Which of 10 crystals that contain iridium has a formation energy of 0.17 eV/atom, within 0.03 eV/atom? Calculations with PBEsol in CP2K 2026.2, one candidate at a time, can find out.

Known values of mean atomic mass for all candidates are collected below.

| candidate | mean atomic mass (u) |
|---|---|
| TiIrSi2 (P4/mmm) | 74.06 |
| Ta3NbIr4 (I4/mmm) | 175.58 |
| IrRuGe (P6_3/mmc) | 121.97 |
| Ti2NiIrSi4 (Pm) | 57.37 |
| Cu3Ir (Cmmm) | 95.71 |
| Hg2Ir (P4/mmm) | 197.80 |
| NiIrRu2 (P-6m2) | 113.26 |
| PtIr3 (P6_3/mmc) | 192.94 |
| Pt2Ir2SiGe3 (Pm) | 127.57 |
| CoNi6IrSi8 (Pm) | 51.75 |

Guided by earlier results for crystals that contain iridium, the search relies on the finding that those with a higher mean atomic mass mostly show a higher formation energy.

First up is Ta3NbIr4, with a result of -0.57 eV/atom.

Below the target, then. Next in line is Hg2Ir, chosen for its higher mean atomic mass of 197.80 u, and it gives 0.22 eV/atom.

Going by a straight line through the last two results, the target should sit at a mean atomic mass of about 196.39 u. Next comes PtIr3 (192.94 u), giving 0.18 eV/atom.

This is the crystal the search was looking for, found after three runs.